For SnSb2Te2Se2 (single layer), the mean nearest-neighbour distance should reach 2.925 Å, give or take 0.001 Å. The setting varied is the strain along a shortest lattice vector under uniaxial stress, and each run uses r2SCAN in VASP. Runs are available only at the following settings: 0, +0.8, +1.6 and +3.2 %.

A first run at +3.2 % yields 2.921 Å. Since the first value, taken at one end of the available settings, was too low, the remaining candidates all lie on a single side. Next comes +0.8 %, and it gives 2.927 Å. The last two runs, joined by a straight line, give an estimate of about +1.60 %. The next run therefore goes to +1.6 %, the nearest available setting, giving 2.925 Å. That is within the tolerance, so the search ends here.